## Volume per atom of LiAlO2 (R-3m) as a function of strain along [0001] under uniaxial stress, and where it meets the target

Using PBEsol in Quantum ESPRESSO 7.5, I looked for the strain along [0001] under uniaxial stress that brings the volume per atom of LiAlO2 (R-3m) to 7.87 Å³, to within 0.02 Å³. Keep in mind that we can run it at -4.5, -3, -1.5 and 0 %, and at no other setting.

Starting at 0 %, the result was 8.06 Å³. The value so far is too high. Since stretching a crystal usually gives it more volume, the next setting belongs on the side that corrects this, so I tried -1.5 %, which gives 7.96 Å³. Going by a straight line through the last two points, the target should be reached near -2.8 %. The nearest available setting, -3 %, gave 7.86 Å³. This result is close enough to 7.87 Å³, so no further runs are needed. The search took three runs in total.